Which of 12 crystals of three elements has a minimum direct gap of 2.194 eV, within 0.100 eV? We calculate the minimum direct gap one candidate at a time with PBE+D3 in GPAW.

Each candidate's mean atomic mass is given here:

| candidate | structure | mean atomic mass (u) |
|---|---|---|
| Ca2PI | R-3m | 59.5 |
| SiSnC2 | P-4m2 | 42.7 |
| NaAlH4 | I4_1/a | 9.0 |
| GaAlP2 | P-4m2 | 39.7 |
| GaInN2 | P-4m2 | 53.1 |
| LiHO | P4/nmm | 8.0 |
| Si4SnC5 | I-4 | 29.1 |
| Na2HgO2 | I4/mmm | 55.7 |
| CsCaBr3 | P6_3/mmc | 82.5 |
| Al2InAs3 | P3m1 | 65.6 |
| GaAlAs2 | R3m | 61.6 |
| Ga3InN4 | P-43m | 47.5 |

Earlier results show a trend for crystals of three elements. A higher mean atomic mass usually comes with a smaller minimum direct gap. We choose candidates with this in mind.

We start with Na2HgO2, which gives 1.939 eV. The value is below the target. We move to a lower mean atomic mass and try Ga3InN4 (47.5 u), which gives 0.870 eV. Ga3InN4 goes the wrong way, against the rule of thumb. The mean atomic mass alone does not decide the result. Since the result is too low, the next candidate has a lower mean atomic mass: Si4SnC5, at 29.1 u, giving 2.139 eV. This crystal fits, and the search is done after three runs.